### Share of P replaced by As needed for the target mean nearest-neighbour distance of Cs2SiP2 (Ibam)

At which share of P replaced by As does the mean nearest-neighbour distance of Cs2SiP2 (Ibam) come to 2.866 Å, within 0.005 Å? We answer this with MACE-MPA-0 calculations in MACE 0.3.16. Calculations can be run at 0, 25, 50, 75 and 100 % and at no other settings.

We start at 25 % and obtain 2.785 Å.

The value is too low. With one run the direction is unknown, so we try 0 %, which gives 2.764 Å.

The change went the wrong way. Going to the other side, at 50 %, gives 2.806 Å.

The last step went the right way but not far enough, so the next run is at 75 %, further on. It gives 2.825 Å.

Still short of the target after a step in the right direction. The next run, at 100 %, gives 2.866 Å.

The target, 2.866 Å, is met within tolerance. Search complete.